Biaxial strain in the (0001) plane as a handle on the strain normal to the plane of NiPdO2 (R-3m)

The task is to find the biaxial strain in the (0001) plane that brings the strain normal to the plane of NiPdO2 (R-3m) to -0.598 %, within 0.060 %, using LDA in VASP. Here the choice is fixed in advance: a run is possible at -1, -0.5, +0.5 and +1 % and at no other setting.

Starting with -0.5 %, the result is 0.292 %. So far the result is too high. We know that a crystal that is stretched in a plane usually gets thinner across it. That points us to +0.5 %, which comes out at -0.300 %. From a linear estimate based on the last two runs, the target should be near +1.00 %, so the next run is at +1 %, the nearest available, giving -0.591 %. This one meets the target, since +1 % gives -0.591 %, and we needed three runs to get there.